This search looks for the biaxial strain in the (001) plane that brings the strain normal to the plane of SiSe2 (Ibam) to 0.03 %. A deviation of up to 0.01 % is accepted. All runs use r2SCAN+D3(BJ) in VASP 6.6.1. Runs were possible only at the settings -1.5, -0.75, +0.75 and +1.5 %.

Run one is at +0.75 %, with a result of -0.04 %. The value obtained so far is too low. Since a crystal that is stretched in a plane usually gets thinner across it, the search moves to -1.5 %. This run gives 0.06 %. Fitting a straight line to the last two runs points to about -0.82 %. We take -0.75 % as the nearest option. The result is 0.03 %. The result falls within the tolerance. In total, the search took three runs.